## Selecting from crystals that contain silicon by minimum direct gap

Which of 14 crystals that contain silicon reaches a minimum direct gap of 4.857 eV, within 0.200 eV? We answer this with LDA in VASP, calculating one candidate at a time.

Earlier calculations supply these values of the formation energy for the candidates:

```
candidate,formation energy (eV/atom)
TiSiC2 (P3m1),-0.099
TiSi3Ge4 (P-43m),0.240
TiSiN2O (Cc),-1.993
Si3GeO8 (C2),-2.826
SiSe2O6 (P2_1/c),-1.739
MgSiN2 (R3m),-1.164
RuSi (P2_13),-0.669
Ba3NbGa3Si2O14 (P321),-2.986
ZnCu2SiS4 (I-42m),-0.674
Si3Ge3N8 (Pm),-0.901
HfSi4GeN8 (R3m),-1.147
HfSiO4 (I-4m2),-3.371
Si3GeO8 (P3m1),-2.782
SiGeSn2O8 (Cmm2),-2.271
```

The search draws on a trend from earlier results: crystals that contain silicon with a higher formation energy mostly have a smaller minimum direct gap.

First, we calculate TiSiC2 and obtain 0.991 eV. To raise the value, the next candidate is Si3GeO8 (C2), with a lower formation energy of -2.826 eV/atom. It gives 4.810 eV. That matches the target of 4.857 eV within the tolerance, and the search ends after two runs.